Search for a specified maximum zone-centre phonon frequency without LO shift in crystals of space group I-4m2

The aim is to find, among 8 crystals of space group I-4m2, one whose maximum zone-centre phonon frequency without LO shift equals 533 cm⁻¹ within 10 cm⁻¹. Candidates are calculated one at a time with PBE, using VASP.

The following table lists the bulk modulus of the candidates, taken from earlier calculations.

```
candidate  bulk modulus (GPa)
Si2Ge3Sn                   62
Cd4HgS5                    53
GaIn2As3                   52
MgCd2Te3                   35
Al3P2N                    104
TiSnO4                    166
In5Sb3As2                  41
PdPtSi                    184
```

The choice of candidates follows a trend from earlier results for crystals of space group I-4m2: a higher bulk modulus mostly comes with a higher maximum zone-centre phonon frequency without LO shift. The calculation begins with Cd4HgS5 and yields 275 cm⁻¹. To raise the result, we select Al3P2N, with a higher bulk modulus of 104 GPa. Its value is 526 cm⁻¹. With a result matching 533 cm⁻¹, this crystal is the one sought, identified after two runs.